### Searching films that contain oxygen for a chosen electron affinity

Here we look for a crystal with an electron affinity of 6.03 eV, within 0.09 eV, among 9 films that contain oxygen. One candidate at a time is calculated with BLYP using VASP. The structures used here were relaxed beforehand with a different method, r2SCAN.

From earlier calculations we already know the band gap of each candidate. The table lists them.

```json
[
  {"candidate": "MgZnO2(11-20)", "crystal structure": "R3m", "film": "4.8 Å", "band gap (eV)": 2.1},
  {"candidate": "TaRhO4(110)", "crystal structure": "I4_1md", "film": "7.1 Å", "band gap (eV)": 0.4},
  {"candidate": "Sc2HfGeO7(010)", "crystal structure": "Cm", "film": "8.8 Å", "band gap (eV)": 3.9},
  {"candidate": "MgTaNbO6(100)", "crystal structure": "P-42_1m", "film": "9.5 Å", "band gap (eV)": 2.8},
  {"candidate": "AgReO4(001)", "crystal structure": "I4_1/a", "film": "11.3 Å", "band gap (eV)": 2.0},
  {"candidate": "YNbO4(001)", "crystal structure": "P2/c", "film": "10.5 Å", "band gap (eV)": 3.5},
  {"candidate": "Nb2O5(010)", "crystal structure": "Pmmn", "film": "19.3 Å", "band gap (eV)": 1.3},
  {"candidate": "CdO(11-20)", "crystal structure": "wurtzite", "film": "7.3 Å", "band gap (eV)": 0.7},
  {"candidate": "KClO3(010)", "crystal structure": "P2_1/m", "film": "11.2 Å", "band gap (eV)": 5.3}
]
```

Here a trend helps: among films that contain oxygen, a larger band gap mostly goes with a smaller electron affinity, according to earlier results. This guides which candidate to try next.

Starting with AgReO4(001), the calculation yields 4.98 eV.

That falls short, so the next candidate is CdO(11-20), with a smaller band gap of 0.7 eV. Its result is 4.99 eV.

This is too low, so a crystal with a smaller band gap is taken next: TaRhO4(110), with 0.4 eV. It gives 6.01 eV.

That value is close enough to the target of 6.03 eV, and this crystal is the one the search was after. It took three runs.